Calculations with PBE, run in the unnamed code, are used to find the biaxial strain in the (001) plane at which TiSi2C3 (I-4m2) has a mean nearest-neighbour distance of 1.934 Å to within 0.002 Å. The available settings are limited to -2, -1, 0, +1 and +2 %.

A first run at 0 % yields 1.927 Å. +2 % is chosen next because the value is too low and stretching a crystal usually moves its atoms apart. It gives 1.942 Å. The straight line through the two most recent runs meets the target at about +0.9 %. At +1 %, the nearest setting, the result is 1.934 Å. This is within the tolerance, so the search ends.